I now ask what biaxial strain in the (0001) plane brings the density of Ba2Cu2SbP (P-6m2) to 5.833 g/cm³, allowing a tolerance of 0.009 g/cm³. To find out, I carried out a series of PBEsol calculations in GPAW. The available data are limited to the settings 0, +1, +2 and +3 %.

The first run, at 0 %, gives 6.008 g/cm³. The search has so far produced a value that is too high. As stretching a crystal usually lowers its density, the setting to try next is +1 %. Its result is 5.947 g/cm³. A straight line through the last two runs reaches the target at about +2.9 %. The nearest available setting is +3 %, and there I obtain 5.833 g/cm³. That is close enough to 5.833 g/cm³, and the search is complete.

For reference, I collect every run from this section in the following table, in the order in which they were carried out.

| strain (%) | density (g/cm³) |
|---|---|
| 0 | 6.008 |
| 1 | 5.947 |
| 3 | 5.833 |